It was to be found which of 11 crystals of space group C2/m reaches a band gap of 4.0 eV, within 0.2 eV. For this, the candidates were calculated one at a time with HSE03, using VASP. The calculations were done on structures that had previously been relaxed with PBEsol.

The following table lists the mean atomic mass of each candidate, as already known:

| candidate | mean atomic mass (u) |
|---|---|
| YGaInSb3 | 106.45 |
| Sc9Al2InN12 | 30.89 |
| Hf4Cr3N7 | 69.14 |
| La2Ta2O9 | 60.29 |
| ScAlN2 | 24.99 |
| Na3InCo2O6 | 33.14 |
| Sb4Te3Se3 | 110.68 |
| Sc2Ti2O7 | 27.06 |
| YGaInN3 | 52.58 |
| AlFeBi2O6 | 59.68 |
| La2Nb2O9 | 46.74 |

The candidates were chosen with the help of earlier results for crystals of space group C2/m, in which a higher mean atomic mass mostly goes together with a smaller band gap.

First, Sc2Ti2O7 was calculated, with a result of 5.1 eV. Too high a result was obtained, and the next candidate, La2Nb2O9, was picked for its higher mean atomic mass of 46.74 u. Its result is 0.0 eV. A straight line through the last two results puts the target at a mean atomic mass of about 31.30 u. Of the candidates left, Sc9Al2InN12 comes nearest (30.89 u), and it gave 1.3 eV. The search has been stopped without a match. From the results so far and the rule that guided the search, the wanted crystal should have a mean atomic mass between 27.06 u and 30.89 u, but none of the untried candidates falls in that range. The closest result was that of Sc2Ti2O7, with 5.1 eV.